MACE-MPA-0 calculations in MACE 0.3.16 are used to find the biaxial strain in the (0001) plane at which V2SiS2N2 (P-6m2) has a density of 4.56 g/cm³, to within 0.01 g/cm³. Only the settings -2.4, -1.6, -0.8 and 0 % are open for runs.

Initial setting 0 % gives 4.50 g/cm³.

So far the result is too low. Because stretching a crystal usually lowers its density, the search moves to −0.8 %. The result there is 4.56 g/cm³. This meets the target within the tolerance, and no further runs are needed.